Which of 13 crystals that contain germanium had a band gap of 3.663 eV, within 0.100 eV? We calculated one candidate after another with optB88-vdW in Quantum ESPRESSO. Before these calculations, the crystal structures were relaxed with PBEsol. Each candidate's mean atomic mass, known beforehand, is listed here.

```
candidate	mean atomic mass (u)
HfSi2GeSn2N8 (Cm)	46.9
GeSnAs2 (I-42d)	85.3
GePb5C4 (R3m)	115.7
SiGe3O8 (R-3)	31.2
Ni4SiGe (Pmc2_1)	55.9
GeSn4Te4Se (R3m)	113.7
Ti3GeO8 (P3m1)	28.7
Si9Ge (I-4m2)	32.5
Sr4GeTe4Se (R3m)	101.2
SiGe2Pb (R3m)	95.1
GeO2 (P6_3/mmc)	34.9
TaGe2 (P6_222)	108.7
Si11Ge3 (Imm2)	37.6
```

For crystals that contain germanium, a higher mean atomic mass had mostly come with a smaller band gap in earlier results, so the search followed that trend.

For the first candidate, GeO2, the band gap came out as 2.756 eV. The result was below the target, so Ti3GeO8 came next, at a lower mean atomic mass of 28.7 u. It gave 3.599 eV. This was the crystal the search had been looking for, found after two runs.